Finding the shear strain between [010] and [100] for a target band gap in Ge3SnTeSe3 (Pm)

For Ge3SnTeSe3 (Pm), the shear strain between [010] and [100] is varied until the band gap reaches 0.64 eV, within 0.01 eV. Each value comes from r2SCAN+rVV10 in VASP 6.6.1. Settings available for runs: 0, +1.12, +2.25 and +3.38 %. Intermediate values are not covered.

At 0 %, the calculation gives 0.74 eV. +1.12 % is tried next and gives 0.73 eV. It was the only direction left, because the first run used an extreme setting and its value was too high.

The direction was right, the step too short. At +2.25 %, further on, the result is 0.69 eV. A linear estimate from the last two points puts the target near +3.7 %. We run at +3.38 %, the closest setting, and get 0.64 eV. This meets the target of 0.64 eV within tolerance, and the search ends after four runs in total.